# Using biaxial strain in the (100) plane to steer W4Mo (Fmmm) toward a chosen volume per atom

This search concerns W4Mo (Fmmm): which biaxial strain in the (100) plane gives a volume per atom of 15.909 Å³, within 0.010 Å³? Each run is a PBE calculation in VASP 6.6.1. Only the settings -1.5, -1, -0.5 and 0 % are available, so the search is limited to these values.

First setting: 0 %. Result: 16.096 Å³. The value so far is too high. Since stretching a crystal usually gives it more volume, we move to -0.5 %, which gives 16.003 Å³. Following a straight line through the two latest results, the target should lie near -1.01 %. The run at -1 %, the nearest setting, gives 15.913 Å³. That is within the tolerance, and the search ends after three runs.